Finding the share of Ge replaced by Hf that gives Ge3SnO8 (P2) the wanted lattice parameter b

Goal: find the share of Ge replaced by Hf at which the lattice parameter b of Ge3SnO8 (P2) is 5.5506 Å, give or take 0.0200 Å. The calculations are done with SevenNet-l3i5 in SevenNet. Runs can only be done at the following settings: 0, 33.3, 66.7 and 100 %.

The first result, at 0 %, is 5.5003 Å.

With the first run at one end of the range and its value too low, the remaining choices all lie on one side. Running 33.3 % gives 5.5955 Å. The search ends without a match. The target of 5.5506 Å lies between the results for 0 % and 33.3 %, which are neighbouring settings, but neither result is within the tolerance. The closest is 33.3 % with 5.5955 Å. A straight line between the two results would reach the target at about 18 %.